Crystals that contain indium screened for a target effective hole mass

The aim is to identify, among 9 crystals that contain indium, one whose effective hole mass equals 0.728 mₑ within 0.020 mₑ. Each candidate is calculated separately in VASP using r2SCAN.

Earlier calculations provide the band gap for every candidate, as given in the following table.

| candidate | structure | band gap (eV) |
|---|---|---|
| Al3Ga2In2As7 | I-4m2 | 1.236 |
| AlIn2As3 | Pm | 0.756 |
| ScAlGa3InN6 | R3 | 2.210 |
| YSc2InN4 | Pmm2 | 1.173 |
| Ga5In2As7 | Cm | 0.511 |
| GaInS2 | I222 | 0.350 |
| Sc2AlIn3N6 | Amm2 | 1.682 |
| YSc4In3N8 | Pm | 1.365 |
| Ga2In4As3P3 | P1 | 0.663 |

In earlier results for crystals that contain indium, those with a larger band gap have, for the most part, a larger effective hole mass. The selection of candidates takes this into account.

AlIn2As3 is taken as the starting candidate, and its effective hole mass is found to be 0.126 mₑ.

With the value too low, Sc2AlIn3N6 is chosen next for its larger band gap of 1.682 eV. The calculation returns 1.552 mₑ.

From the last two results, a linear estimate suggests a band gap of about 1.147 eV. The nearest candidate still available is YSc2InN4, with a band gap of 1.173 eV. It returns 0.418 mₑ.

Linear estimation from the two latest results points to a band gap near 1.312 eV. The remaining candidate closest to this is YSc4In3N8 (1.365 eV), for which the result is 0.628 mₑ.

After four runs, the search is closed without a result. The rule used to select candidates, taken together with the values already computed, places the required band gap between 1.365 eV and 1.682 eV. No untried candidate lies in this range. Of the crystals examined, YSc4In3N8 came nearest, with 0.628 mₑ.